### Which biaxial strain in the (010) plane gives ZnCd2Te3 (Imm2) the volume per atom we want?

The task is to find the biaxial strain in the (010) plane at which ZnCd2Te3 (Imm2) has a volume per atom of 32.041 Å³, within 0.050 Å³, using PET-MAD-S 1.6 calculations in UPET. The search is confined to -3, -2, -1 and 0 %, as these are the only settings at which runs can be made.

A first calculation is made at 0 %. It returns 32.803 Å³. The result so far is too high, and physics points the way: stretching a crystal usually gives it more volume. Moving accordingly to −1 % gives 32.416 Å³. A straight line through the last two runs reaches the target at about −2.0 %. The nearest available setting is −2 %, which gives 32.051 Å³. That is within the tolerance, so the search ends after three runs.